### The in-plane stress of CoNi2Cu2 (R3m) as a function of biaxial strain in the (0001) plane

We searched for the biaxial strain in the (0001) plane that brings the in-plane stress of CoNi2Cu2 (R3m) to 1.921 GPa within 0.500 GPa, calculating each setting with EAM in LAMMPS. Calculations are available only at -1.5, -0.75, +0.75 and +1.5 %, so the answer is limited to these settings.

A first calculation at −0.75 % yields −2.717 GPa.

So far the result is too low. Because more stretching needs more tensile stress, the search continued with +1.5 % and obtained 4.263 GPa.

A linear estimate from the last two runs points to about +0.75 %. We used +0.75 %, as near to this as possible, and found 2.269 GPa.

That is close enough to the target, 1.921 GPa, and the search stops here after three runs.

The table below lists all runs described above, in the order in which they were made.

```json
[
  {"strain (%)": -0.75, "in-plane stress (GPa)": -2.717},
  {"strain (%)": 1.5, "in-plane stress (GPa)": 4.263},
  {"strain (%)": 0.75, "in-plane stress (GPa)": 2.269}
]
```